At which share of In replaced by Al does the formation energy of In3P2N (Pm) reach -0.71 eV/atom, within 0.03 eV/atom? We answer this with a series of r2SCAN calculations in GPAW 26.7.0. Only the settings 0, 33.3, 66.7, 83.3 and 100 % were available for the calculations, and any answer must be drawn from them.

A first calculation at 66.7 % gives -0.58 eV/atom. The result lies above the target, and with only one run the direction is unknown, so a second run follows at 100 %, giving -0.81 eV/atom. Drawing a straight line through the last two results places the target near 86 %. The run at 83.3 %, the nearest possible setting, gives -0.69 eV/atom. The result falls within the tolerance, which ends the search after three runs.